### The net spin moment per atom of crystals of space group P2/m and the choice of one crystal to match a target

The exercise asked which of 10 crystals of space group P2/m had a net spin moment per atom of 0.77 μB, within 0.03 μB. The net spin moment per atom was calculated with PBEsol in GPAW 26.7.0, one candidate at a time.

Before the search, we gathered the density of states near the Fermi level of each candidate from earlier calculations:

| candidate | DOS within 0.2 eV of the Fermi level (states/eV per atom) |
|---|---|
| MnMoB8 | 0.2 |
| MnCrB8 | 0.2 |
| CoCu | 0.9 |
| Li2TiNiS4 | 0.5 |
| CoCuAg2 | 0.9 |
| Fe3WSb4 | 0.8 |
| CoNiRu2 | 1.2 |
| Al5CoCu3 | 0.4 |
| FeNiPtIr | 1.1 |
| MnWB8 | 0.2 |

For crystals of space group P2/m, earlier results indicated that a higher density of states near the Fermi level mostly went with a larger net spin moment per atom. We used this to choose among the candidates.

1. A first run was made for FeNiPtIr, giving 1.02 μB.
2. The last value exceeded the target, so Fe3WSb4, with its lower density of states near the Fermi level of 0.8 states/eV per atom, was calculated next, giving 0.38 μB.
3. The last value fell short of the target, so CoCu, with its higher density of states near the Fermi level of 0.9 states/eV per atom, was calculated next, giving 0.79 μB.

With 0.79 μB, CoCu met the target of 0.77 μB, after three runs.